One of 12 films that contain antimony is wanted with a surface energy of 0.39 J/m², within 0.02 J/m². Candidates are calculated one at a time with PET-OMat-S, using UPET.

Each candidate's mean nearest-neighbour distance has been calculated before, and those values are collected below.

\begin{tabular}{lrrr}
\hline
candidate & crystal structure & film & mean nearest-neighbour distance (Å) \\
\hline
CoSb2(001) & P2\_1/c & 11.7 Å & 2.50 \\
InB3Sb2P2(11-20) & R3m & 9.3 Å & 2.12 \\
K5AuSb2(10-10) & R-3m & 6.9 Å & 3.12 \\
AlGaIn3Sb5(11-20) & R3m & 4.5 Å & 2.74 \\
In3SbAs2(100) & I-4m2 & 8.8 Å & 2.70 \\
SnSb(100) & P4/mmm & 9.3 Å & 3.02 \\
Al2SbAs(11-20) & P3m1 & 8.4 Å & 2.51 \\
Ge2Sb2Te5(010) & Cm & 12.2 Å & 2.82 \\
Al2SbP(11-20) & P3m1 & 6.1 Å & 2.43 \\
Al4SbAsP2(010) & Cm & 8.1 Å & 2.41 \\
Al3In2SbAs4(11-20) & R3m & 8.5 Å & 2.52 \\
GaInSbAs(11-20) & P3m1 & 6.5 Å & 2.57 \\
\hline
\end{tabular}

Past results for films that contain antimony suggest that a larger mean nearest-neighbour distance mostly comes with a lower surface energy. The search leans on that tendency when picking candidates. The calculation begins with K5AuSb2(10-10) and returns 0.29 J/m². Being too low, the result points towards a smaller mean nearest-neighbour distance, so SnSb(100) is tried next. Its mean nearest-neighbour distance is 3.02 Å, and it yields 0.26 J/m². The result for SnSb(100) moved away from the target, against the rule of thumb, so the mean nearest-neighbour distance is evidently not all that counts. The search goes on. Since the value is below the target, the search moves to a crystal with a smaller mean nearest-neighbour distance, namely Ge2Sb2Te5(010) (2.82 Å), which gives 0.07 J/m². The result for Ge2Sb2Te5(010) does not follow the rule of thumb and ends up further from the target. Clearly the mean nearest-neighbour distance is not everything, and the search proceeds. Since the value is below the target, the search moves to a crystal with a smaller mean nearest-neighbour distance, namely Al4SbAsP2(010) (2.41 Å), which gives 0.64 J/m². Following a straight line through the last two points leads to a mean nearest-neighbour distance of about 2.59 Å. The best match left is GaInSbAs(11-20), with 2.57 Å, and the calculation returns 0.40 J/m². That falls inside the tolerance, so this is the crystal the search set out to find.